# Setting the mean nearest-neighbour distance of ZrHfTi2Si4 (Pmmm) through the choice of pressure

At which pressure does the mean nearest-neighbour distance of ZrHfTi2Si4 (Pmmm) reach 2.6363 Å, within 0.0020 Å? PBEsol calculations in VASP 6.6.1 answer this. Only 0, 3, 6 and 12 GPa are available as settings for the runs.

Starting point: 0 GPa, giving 2.6801 Å. The current result is too high. Because pressure usually brings the atoms closer together, the step goes to 3 GPa. It gives 2.6681 Å. The linear estimate from the last two runs is about 11.0 GPa, so the next run is at 12 GPa, the closest available setting: 2.6371 Å. The result is close enough to 2.6363 Å, and the search ends here.